The question addressed here is at which thickness of a film with (110) faces the electron affinity of Sc2AlN3 (I4/mmm) reaches 2.75 eV, within 0.02 eV. It is answered by PBE calculations in Quantum ESPRESSO. Calculations can be carried out only at 4.4, 6.6, 8.8 and 11 Å.

The initial run is made at 11 Å and yields 2.91 eV. The search began at an extreme of the available settings. The value obtained there was too high, which leaves only settings on one side. Of these, 8.8 Å is taken next and gives 2.83 eV.

The last step was in the correct direction but too small. A further step to 6.6 Å yields 2.74 eV. Since this is within the tolerance, the search terminates here, having required three runs.